The question considered is which of 9 crystals with the Heusler structure reaches a density of states near the Fermi level of 1.134 states/eV per atom, with a tolerance of 0.030 states/eV per atom. The density of states near the Fermi level is computed candidate by candidate, with AM05 in Elk. Before the present calculations, each structure was relaxed with PBEsol.

The candidates and their known mean atomic mass are as follows.

| candidate | mean atomic mass (u) |
|---|---|
| AlNi2W | 82.1 |
| Li2CuBi | 71.6 |
| ScInPd2 | 93.2 |
| AlRu2W | 103.2 |
| ScAlPd2 | 71.2 |
| Li2LaIn | 66.9 |
| NbAlRu2 | 80.5 |
| AlRu2Mo | 81.3 |
| ScGaPd2 | 81.9 |

In earlier results for crystals with the Heusler structure, the density of states near the Fermi level was mostly higher when the mean atomic mass was higher. This tendency is used to select among the candidates.

For NbAlRu2, the first crystal calculated, the density of states near the Fermi level is 0.081 states/eV per atom.

This result is too low. A crystal with a higher mean atomic mass is therefore next. This is ScInPd2, with a mean atomic mass of 93.2 u. It gives 0.497 states/eV per atom.

Too low, so the search moves to a higher mean atomic mass. AlRu2W, with 103.2 u, gives 1.135 states/eV per atom.

The result is close enough to 1.134 states/eV per atom, so this is the crystal that was looked for. The search took three runs.